The lattice parameter a of ZrO2 (P2_1/c) was calculated with VASP at the PBEsol level for several values of the share of Zr replaced by W, until a value of 5.04 Å was reached within 0.01 Å. No runs are possible at settings other than 0, 25, 50, 75 and 100 %.

At 75 %, a value of 4.94 Å was obtained. The first result is below the target, so a second point at 25 % was calculated to find the direction of change. A value of 5.07 Å was obtained. With the target between the values obtained at 25 % and 75 %, the setting 50 % was tried next, giving 5.04 Å. This is within the tolerance, and the search was therefore ended.